I want to find the biaxial strain in the (100) plane at which In2Si2O7 (C2/m) has a mean nearest-neighbour distance of 1.7300 Å, to within 0.0010 Å. The runs use LDA in GPAW 26.7.0. For reference, the settings that can be run are -3, -1.5, 0, +1.5 and +3 %. Values in between cannot be computed directly.

I start at 0 %, which gives 1.7162 Å.

The value so far is too low. Since stretching a crystal usually moves its atoms apart, the next run moves to +3 %, which gives 1.7296 Å. With this result inside the tolerance, the search is complete after two runs.